Goal: find among 16 crystals of four elements a crystal whose effective electron mass is 1.068 mₑ, within 0.020 mₑ. Each candidate was calculated separately with PBEsol+D3 in SIESTA. All calculations started from structures that had been relaxed with r2SCAN.

Earlier calculations had given the band gap for every candidate, as shown in the following table.

```
candidate    structure  band gap (eV)
RbSn2P3O12         R-3          3.518
Zn3CdHgSe5        Imm2          0.561
Ga2In2GeO8        C2/m          1.420
MgZnCd2O4         Amm2          0.589
La4SeS3O4           Cm          1.086
Zn3Hg2SeS4         R3m          0.431
Ga8GeSnO16         P-1          2.027
K2CaC2O6          R-3m          4.363
InSiCN            P3m1          1.627
AlGa2In3P6          Pm          1.151
RbSn2As3O12        R-3          2.519
AlGaAg2Te4         I-4          0.753
RbSn2Sb3O12        R-3          1.783
Al2Ga3InN6          R3          2.053
Ba3AsPO8           R3m          4.297
AlGaAg2S4          I-4          1.644
```

Earlier results had shown that, for crystals of four elements, the band gap and effective electron mass mostly rise together, a larger band gap going with a larger effective electron mass. This informed the choice. For MgZnCd2O4, the first candidate, the result was 0.148 mₑ. The value was below the target. We moved to a larger band gap and took K2CaC2O6 (4.363 eV), which gave 1.070 mₑ. This crystal met 1.068 mₑ, which ended the search after two runs.